## Searching crystals that contain silicon for a target effective hole mass

Which of 14 crystals that contain silicon has an effective hole mass of 0.958 mₑ, within 0.100 mₑ? We calculated the effective hole mass with PBEsol in VASP 6.6.1, one candidate at a time. The candidates and their minimum direct gap, taken from earlier calculations, are given below.

<table>
<tr><th>candidate</th><th>minimum direct gap (eV)</th></tr>
<tr><td>HfSi4GeN8 (F-43m)</td><td>3.2</td></tr>
<tr><td>Hf2SiSnO8 (Imm2)</td><td>2.5</td></tr>
<tr><td>SnSiO4 (P6_3)</td><td>3.1</td></tr>
<tr><td>Si6Ge7Sn (R3)</td><td>1.2</td></tr>
<tr><td>ZnSiAs2 (I-42d)</td><td>1.0</td></tr>
<tr><td>ZrSiO4 (Pmc2_1)</td><td>4.9</td></tr>
<tr><td>La4ZrSi2O12 (R-3)</td><td>3.9</td></tr>
<tr><td>Ca2SiO4 (I4/mmm)</td><td>5.0</td></tr>
<tr><td>Zr2HfSi2GeN8 (Cm)</td><td>0.9</td></tr>
<tr><td>Si3N4 (P6_3/m)</td><td>4.4</td></tr>
<tr><td>ZrSiGe4N8 (R3m)</td><td>1.8</td></tr>
<tr><td>ZrHf2SiO8 (Cmm2)</td><td>2.6</td></tr>
<tr><td>Si3GeO8 (Immm)</td><td>3.8</td></tr>
<tr><td>Zn2SiSnP4 (I-4)</td><td>1.4</td></tr>
</table>

Among crystals that contain silicon, a larger minimum direct gap mostly goes with a larger effective hole mass, according to earlier results. This trend guided the search.

HfSi4GeN8 was calculated first. It gives 1.287 mₑ.

The result exceeds the target. ZrHf2SiO8, with its smaller minimum direct gap of 2.6 eV, gives 2.171 mₑ.

The result for ZrHf2SiO8 moved away from the target, against the rule of thumb. The minimum direct gap is not all that counts. To lower the result, we chose Zr2HfSi2GeN8, whose minimum direct gap is smaller (0.9 eV). This gives 0.968 mₑ.

It is therefore the crystal we were looking for. The search took three runs.